Candidates from a set of 9 crystals of space group Cm are calculated in turn, with PBE in SIESTA 5.4.2, until one has a minimum direct gap within 0.100 eV of 1.437 eV. The table lists the formation energy of each candidate, taken from earlier calculations.

| candidate | formation energy (eV/atom) |
|---|---|
| Si3Ge3SnC | 0.193 |
| HfSi4C5 | -0.139 |
| Mg2ZnCdO4 | -1.949 |
| AlGaInAs3 | -0.364 |
| Sc2GaInO6 | -2.639 |
| InB2PN2 | -0.226 |
| Cd3HgS4 | -0.596 |
| HfTa2PbSe8 | -0.652 |
| K2BrClO6 | -0.764 |

Earlier results for crystals of space group Cm show that those with a higher formation energy mostly have a smaller minimum direct gap. This guides the choice.

Starting with Sc2GaInO6, the result is 3.148 eV.

The value lies above the target. Next comes K2BrClO6, which has a higher formation energy, namely -0.764 eV/atom, and gives 3.557 eV.

The value for K2BrClO6 went against the rule of thumb, away from the target. This shows that the formation energy does not account for everything. The search carries on. A value above the target calls for a higher formation energy. The choice is Si3Ge3SnC, whose formation energy is 0.193 eV/atom, and its result is 0.285 eV.

The last two results, taken on a straight line, point to a formation energy near -0.144 eV/atom. The next candidate is therefore HfSi4C5, at -0.139 eV/atom, which gives 1.486 eV.

This crystal is the one sought, and the search ends.